Which of 13 films that contain cadmium has an ionisation energy of 6.5 eV, within 0.1 eV? The ionisation energy is calculated for one candidate at a time with PBE+D3 in CP2K 2026.2. The geometries used here come from an earlier relaxation with PBEsol.

The band gaps of the candidates come from earlier calculations. They are as follows.

\begin{tabular}{lrrr}
\hline
candidate & crystal structure & film & band gap (eV) \\
\hline
Zn3Cd2Te2S3(11-20) & R3m & 8.2 Å & 1.62 \\
CdHgTeSe(11-20) & R3m & 4.5 Å & 1.65 \\
CdAs(010) & Pbca & 3.9 Å & 0.92 \\
Cd2TeSe(11-20) & R3m & 8.9 Å & 1.42 \\
Cd2Ge2BiAs3(110) & – & 8 Å, Bi at the surface & 0.38 \\
CdSO4(100) & Pmn2\_1 & 13.0 Å & 3.03 \\
CdO(11-20) & wurtzite & 3.6 Å & 1.32 \\
Cd2As2O7(110) & C2/m & 10.9 Å & 1.97 \\
AlInCdO4(11-20) & R3m & 8.3 Å & 1.26 \\
Zn2Cd2TeSe3(010) & Cm & 4.2 Å & 2.46 \\
Cd2Ge2As3P(110) & – & 8 Å, P at the surface & 0.70 \\
Cd2SnO4(010) & Pbam & 10.0 Å & 0.72 \\
Cd2Ge2As3N(110) & – & 8 Å, N at the surface & 0.56 \\
\hline
\end{tabular}

For films that contain cadmium, the band gap and the ionisation energy mostly rise together. Earlier results show this. The choice of the next candidate follows it.

Cd2TeSe(11-20) is calculated first. It gives 5.4 eV. This is too low. A crystal with a larger band gap is next: Zn2Cd2TeSe3(010), with 2.46 eV. It gives 5.8 eV. The value falls short. Moving to a larger band gap, the next candidate is CdSO4(100) (3.03 eV). It gives 7.7 eV. This search ends with no crystal found. It used three runs. The wanted band gap is expected between 2.46 eV and 3.03 eV, based on the results and the search rule. The candidates not yet computed all fall outside that range. The best result is 5.8 eV, obtained for Zn2Cd2TeSe3(010).